**Which of the crystals of space group P3m1 has the transverse speed of sound we are after**

Among 15 crystals of space group P3m1, I looked for one with a transverse speed of sound of 2.249 km/s, within 0.100 km/s, calculating one at a time with PET-OMAD-S in UPET 0.3.1. From calculations done before, the mean nearest-neighbour distance of each candidate is as follows:

| candidate | mean nearest-neighbour distance (Å) |
|---|---|
| ZrSiGeC | 2.098 |
| Ge11Sn | 2.477 |
| Hf2TiCN2 | 2.195 |
| VWSi2C4 | 1.909 |
| MgZnSe2 | 2.474 |
| Ag2ICl | 2.619 |
| ZrNb2CN2 | 2.208 |
| Mg2Cd4Te3Se3 | 2.673 |
| B3AsPN | 1.797 |
| Cu2AgIr | 2.574 |
| ZrTa3Al2C2 | 2.348 |
| Al2GaSb3 | 2.654 |
| HfTiVN3 | 2.114 |
| Al2BP3 | 2.169 |
| Si7C | 2.177 |

To choose, I relied on what earlier results show for crystals of space group P3m1: where the mean nearest-neighbour distance is larger, the transverse speed of sound is mostly lower.

Starting with ZrTa3Al2C2, I got a transverse speed of sound of 3.318 km/s. That is too high, so the next candidate needed a larger mean nearest-neighbour distance: Cu2AgIr, with 2.574 Å. It gave 2.202 km/s. That matches the target of 2.249 km/s, so the search among the crystals ended here after two runs.